# Searching tellurium-doped crystals that contain oxygen for a chosen gap between filled and empty levels

Our task is to find a crystal. It should have a gap between filled and empty levels of 2.59 eV, within 0.10 eV. The candidates are 11 tellurium-doped crystals that contain oxygen, and we calculate them one by one with HSE06 in the unnamed plane-wave code. The next table shows one known value per candidate. It is the distance to the site's neighbours, taken from earlier calculations.

| candidate | crystal structure | defect | mean distance to neighbours (Å) |
|---|---|---|---|
| In2O3 | R-3c | Te-doped, cell of 40 atoms | 2.18 |
| PbTiO3 | P4mm | Te-doped, cell of 40 atoms | 2.06 |
| SiO2 | I-42d | Te-doped, cell of 24 atoms | 1.95 |
| ZnO | wurtzite | Te-doped, cell of 36 atoms | 2.32 |
| Bi2SeO2 | I4/mmm | Te-doped, cell of 25 atoms | 3.58 |
| SnO2 | P4_2/mnm | Te-doped, cell of 24 atoms | 2.14 |
| MgO | rock salt | Te-doped, cell of 54 atoms | 2.35 |
| MgO2 | Pa-3 | Te-doped, cell of 48 atoms | 2.40 |
| Cd5S4O | I-4m2 | Te-doped, cell of 30 atoms | 2.76 |
| WO3 | P6/mmm | Te-doped, cell of 24 atoms | 1.90 |
| GeO2 | P3_121 | Te-doped, cell of 27 atoms | 1.95 |

Here is a useful pattern from earlier results. Among tellurium-doped crystals that contain oxygen, the gap between filled and empty levels is mostly smaller when the distance to the site's neighbours is larger. This guides the search.

We start with Te-doped GeO2. The calculation gives 4.56 eV. The target is lower than this. We move to a crystal with a larger distance to the site's neighbours. That is Te-doped MgO, at 2.35 Å. The result is 2.64 eV. This is the crystal we were looking for. The search stops here.